At which volume per atom does the pressure of SiC (zinc blende) reach 24 GPa, to within 1 GPa? We answer this with BLYP calculations in VASP. We can run the calculations at 9.725, 9.932, 10.139, 10.346, 10.553, 10.76 and 10.967 Å³, and at no other settings.

Our first run is at 10.967 Å³. It yields -4 GPa. Because a smaller volume means a higher pressure, a value that is too low calls for 10.553 Å³ next. This run gives 4 GPa. A straight line through the last two runs reaches the target at about 9.52 Å³. The nearest available setting is 9.725 Å³, which gives 24 GPa. The result lies within the tolerance, and the search is done after three runs.

The runs described above are listed here in the sequence in which they were done.

| volume per atom (Å³) | pressure (GPa) |
|---|---|
| 10.967 | -4 |
| 10.553 | 4 |
| 9.725 | 24 |